The aim was to find the strain along [0001] under uniaxial stress for which Si4SnC5 (P3m1) has a transverse strain of -0.202 %, to a tolerance of 0.020 %. Calculations were carried out with PBE in GPAW. Runs are available at -2, -1, +1 and +2 % and at no other settings.

We began at -1 %, which yielded 0.118 %.

It is known that a crystal that is stretched in one direction usually shrinks across it. With the current value too high, the search moved to +2 %, where the result was -0.202 %. With this value inside the tolerance, the search was concluded.